**Screening the transverse speed of sound of crystals that contain tantalum**

The search covers 15 crystals that contain tantalum, looking for a transverse speed of sound of 2.60 km/s with a tolerance of 0.09 km/s. Each candidate is calculated separately with r2SCAN in the unnamed code. Earlier calculations give the mean nearest-neighbour distance of each candidate, listed in the table below.

```
candidate           mean nearest-neighbour distance (Å)
TiTaCN (P4/mmm)                                   2.178
TaAg3Pt (Cm)                                      2.732
Rb2KTa2NbO9 (P3m1)                                2.095
TaNb2Ru3 (P4/mmm)                                 2.709
Ta8Ni3Pt (P422)                                   2.556
Zr2TiTaN4 (P4/mmm)                                2.230
TaNb (Cmmm)                                       2.862
TaNb (CsCl type)                                  2.861
TaCo6W (P-6m2)                                    2.460
Ta2VWC2 (P3m1)                                    2.124
TaW3 (P4_2/mmc)                                   2.623
Mg2TaO3 (P-3m1)                                   2.095
Ta2VN3 (P-6)                                      2.049
Hf3TaSiC (Aem2)                                   2.524
Ta3Ru2W (P4/mmm)                                  2.733
```

Among crystals that contain tantalum, a larger mean nearest-neighbour distance mostly goes with a lower transverse speed of sound, according to earlier results. The search uses this trend to pick the next candidate.

The search opens with TaCo6W, at 3.38 km/s.

The value is too high, which points to a larger mean nearest-neighbour distance. The next candidate, TaAg3Pt at 2.732 Å, gives 1.99 km/s.

Following a straight line through the two latest results, the target lies at a mean nearest-neighbour distance near 2.613 Å, so TaW3 (2.623 Å), the nearest remaining candidate, is tried and gives 2.45 km/s.

The last two results, taken along a straight line, suggest a mean nearest-neighbour distance of roughly 2.587 Å. Among the candidates left, Ta8Ni3Pt with 2.556 Å is the closest match and gives 2.56 km/s.

With this result the crystal sought is found, and no further candidates are examined.